**CdFe3Sn (R3m): setting the density with the biaxial strain in the (0001) plane**

We want to find the biaxial strain in the (0001) plane at which CdFe3Sn (R3m) has a density of 8.363 g/cm³, give or take 0.020 g/cm³. To find it, we run PET-OMat-S calculations in UPET. The available settings are limited to -1.5, -0.75, 0, +0.75 and +1.5 %.

We start at 0 % and get 8.276 g/cm³. Our current value is too low, and stretching a crystal usually lowers its density. The search therefore moves to -0.75 %, which gives 8.368 g/cm³. The result falls within the tolerance, so the search is finished after two runs. An interpolation between the runs puts exactly 8.363 g/cm³ at about -0.709 %.